A crystal with a given substitution energy among copper-doped crystals

This section looks for a substitution energy of 2.43 eV among 17 copper-doped crystals, with a tolerance of 0.20 eV. Calculations use PET-OMat-S in UPET and are done one by one.

Earlier calculations provide the distance to the site's neighbours for all candidates. They are listed here.

| candidate | crystal structure | defect | mean distance to neighbours (Å) |
|---|---|---|---|
| Al6Co2Ni3Ir | I4/mmm | Cu-doped, cell of 24 atoms | 2.53 |
| LiAg | R-3m | Cu-doped, cell of 32 atoms | 2.80 |
| Mg2SiGeO6 | R3 | Cu-doped, cell of 40 atoms | 2.18 |
| ZnCdHgS3 | P3m1 | Cu-doped, +2% biaxial strain in the (0001) plane, cell of 24 atoms | 2.41 |
| Mg2Ge | antifluorite | Cu-doped, cell of 48 atoms | 2.75 |
| MnZn | CsCl type | Cu-doped, cell of 32 atoms | 2.58 |
| Zn3CdO4 | P3m1 | Cu-doped, cell of 32 atoms | 2.03 |
| Mg4CdO5 | I4/m | Cu-doped, cell of 40 atoms | 2.20 |
| MgMn2Te3 | P-3m1 | Cu-doped, cell of 36 atoms | 2.91 |
| BaMgF4 | Cmc2_1 | Cu-doped, cell of 24 atoms | 2.08 |
| Al2Pt | I4/mmm | Cu-doped, +1% biaxial strain in the (001) plane, cell of 24 atoms | 2.54 |
| MnAlFeAu | F-43m | Cu-doped, cell of 32 atoms | 2.53 |
| KMn2As2 | I4/mmm | Cu-doped, cell of 25 atoms | 2.45 |
| InAg | WC type | Cu-doped, cell of 36 atoms | 3.11 |
| Ga2FeS4 | – | Cu-doped, sheet, cell of 28 atoms | 2.45 |
| CaCo2As2 | I4/mmm | Cu-doped, cell of 25 atoms | 2.41 |
| Al3Ir | P6_3/mmc | Cu-doped, cell of 48 atoms | 2.71 |

Among copper-doped crystals, earlier results link a larger distance to the site's neighbours to a lower substitution energy in most cases. We use this to choose.

The search begins with Cu-doped MnZn. The calculated substitution energy is 0.26 eV. This is too low. A crystal with a smaller distance to the site's neighbours is next: Cu-doped Mg4CdO5, with 2.20 Å. It gives 0.82 eV. Too low. Next is Cu-doped Zn3CdO4, whose distance to the site's neighbours is smaller at 2.03 Å. The result is 2.47 eV. This meets the target of 2.43 eV. The search ends here.